### A target bulk modulus among crystals of space group C2 that contain oxygen

One at a time, 11 crystals of space group C2 that contain oxygen are calculated with SevenNet-l3i5 in SevenNet 0.13.0 until one gives a bulk modulus of 180 GPa within 4 GPa.

From earlier calculations, the volume per atom of every candidate is already known and is given in the following table.

```
candidate       volume per atom (Å³)
Zn2CuO3                        12.20
Cu5Au3O4                       14.46
LuYSi2O7                       13.04
Sc3InSi4O14                    11.98
LuScSi2O7                      12.23
ScInSi2O7                      12.14
ScGaSi2O7                      11.17
HfSi2Ge2Sn3O16                 10.42
Zr3Hf3Ti2O16                   11.30
ScAlSi2O7                      10.73
Si2GeSnO8                      16.27
```

Earlier results for crystals of space group C2 that contain oxygen indicate that those with a larger volume per atom mostly have a lower bulk modulus, which is used to guide the search. The calculation for LuYSi2O7 comes first and returns 145 GPa. Since the value is too low, Sc3InSi4O14 is tried next, having a smaller volume per atom of 11.98 Å³. It yields 157 GPa. Next is ScGaSi2O7, whose volume per atom of 11.17 Å³ is smaller. Its result is 157 GPa. A smaller volume per atom is needed, and HfSi2Ge2Sn3O16 (10.42 Å³) is calculated next, returning 181 GPa. The result matches the target of 180 GPa, so this crystal is the one sought.